**Setting the volume per atom of InSe (R3m) by share of Se replaced by S**

Calculations with PBE+D3(BJ) in the unnamed code were run to find the share of Se replaced by S that brings the volume per atom of InSe (R3m) to 28.6 Å³, within 0.2 Å³. At present, runs can be set up at 0, 25, 50, 75 and 100 % only.

The search begins at 0 %, which gives 29.3 Å³. A value that is too high, from a first run at an extreme setting, leaves settings on one side only. Next in line was 50 %, which gave 27.8 Å³. A straight line through the last two runs reaches the target at about 23 %. The nearest available setting is 25 %, which gives 28.5 Å³. Since the result falls within the tolerance of the target, the search ends.